**Selecting from crystals of space group P-43m by effective hole mass**

Using VASP with LAK, we calculate the effective hole mass of 9 crystals of space group P-43m, one at a time, until one reaches 0.308 mₑ within 0.010 mₑ. For each candidate, the band gap is already known from earlier calculations:

| candidate | band gap (eV) |
|---|---|
| Al4Sb3As | 1.23 |
| Al4As3P | 2.10 |
| SnC7 | 1.83 |
| SiC7 | 3.36 |
| Ga3AlN4 | 3.05 |
| GeC7 | 2.96 |
| Sc3AlN4 | 3.00 |
| Ge3C5 | 1.44 |
| Ga3InP4 | 1.87 |

We are guided by a trend from earlier results for crystals of space group P-43m: a larger band gap mostly comes with a larger effective hole mass.

Our first calculation, for Ga3AlN4, yields 0.514 mₑ.

The result is above the target. Next is GeC7, with a smaller band gap of 2.96 eV, giving 0.336 mₑ.

The value is above the target. The next candidate should have a smaller band gap. Al4As3P has 2.10 eV, and it gives 0.306 mₑ.

This crystal is the one we were looking for, and the search ends here after three runs.